# Finding the biaxial strain in the (0001) plane that gives Sn3Se5S (P3m1) a chosen in-plane stress

The aim is to find the biaxial strain in the (0001) plane at which Sn3Se5S (P3m1) has an in-plane stress of −1.1 GPa, within 0.2 GPa. The runs use PBE+D3(BJ) in VASP. The possible settings are -2, -1, +1 and +2 %. Values between them were not calculated.

The first run is made at −2 %. The result is −2.6 GPa. The result so far was too low. Since more stretching needs more tensile stress, the next run used +1 %. It gave 1.1 GPa. A linear estimate from the last two runs puts the target near −0.8 %. The closest setting is −1 %, which gives −1.2 GPa. The value is within the tolerance of the target, so the search stopped.